Screening of crystals of space group I-4 for a target bulk modulus

Among 9 crystals of space group I-4, we seek a crystal whose bulk modulus equals 161.5 GPa to within 7.0 GPa. Candidates are calculated one after the other with PET-OMat-S, using UPET 0.3.1.

Earlier calculations provide the mean nearest-neighbour distance for all candidates. These values are collected below.

```
candidate,mean nearest-neighbour distance (Å)
Si4GePbN8,1.78
Li2AlGaTe4,2.68
Si5PbN8,1.77
MgCdSi2P4,2.34
Ge5SnN8,1.87
Ga2HgTe4,2.71
Mg4HgTe5,2.83
GaCu2BiSe4,2.50
LiSnBO4,1.63
```

Within crystals of space group I-4, those with a larger mean nearest-neighbour distance have in earlier results mostly shown a lower bulk modulus. The next candidate is chosen with this in mind.

Si5PbN8 is calculated first and gives 213.2 GPa. Too high a result calls for a larger mean nearest-neighbour distance. The candidate Ge5SnN8, at 1.87 Å, gives 163.8 GPa. The crystal sought has thereby been found, after two runs in total.